The question was which of 8 crystals that contain titanium had a formation energy of −0.7778 eV/atom, within 0.1000 eV/atom. We calculated the formation energy one candidate at a time, with WC in Quantum ESPRESSO. The table below gave the mean nearest-neighbour distance for every candidate, taken from earlier calculations.

| candidate | structure | mean nearest-neighbour distance (Å) |
|---|---|---|
| BaSrHfTiO6 | F-43m | 2.15 |
| Ti3AlN | Pm-3m | 2.21 |
| TiC | rock salt | 2.15 |
| HfTiSi | P4/nmm | 2.67 |
| BaTiO3 | cubic perovskite | 2.16 |
| CaZrTiPbO6 | Pm | 2.01 |
| Ti3Pd | Pm-3n | 2.57 |
| HfTiCN | P4/mmm | 2.20 |

Among crystals that contain titanium, earlier results showed a larger mean nearest-neighbour distance mostly going with a higher formation energy, and that guided which candidate we picked. We picked BaTiO3 to start with, and it came out at −3.2132 eV/atom. The value was too low. Next came HfTiSi, a crystal with a larger mean nearest-neighbour distance (2.67 Å), and it gave −0.7748 eV/atom. This was the crystal we wanted, so we stopped there.